Target: a minimum direct gap of 3.218 eV for SrSe (rock salt), within 0.007 eV. The setting varied is pressure, and each run is carried out with r2SCAN in GPAW. Calculations can be carried out only at 0, 1, 2 and 4 GPa, so any answer is restricted to these settings.

At 0 GPa, the initial run yields 3.268 eV. The first run used a setting at the end of the available range, and its result was too high. Only settings on one side therefore remain, and the next to try is 2 GPa, which gives 3.195 eV. Drawing a straight line through the two most recent points suggests about 1.4 GPa. The closest setting that can be used is 1 GPa, yielding 3.231 eV. The search ends without a match. Settings 1 GPa and 2 GPa are adjacent and bracket 3.218 eV, yet both results fall outside the tolerance. Of the two, 1 GPa comes closest with 3.231 eV, and linear interpolation places the target at roughly 1.4 GPa.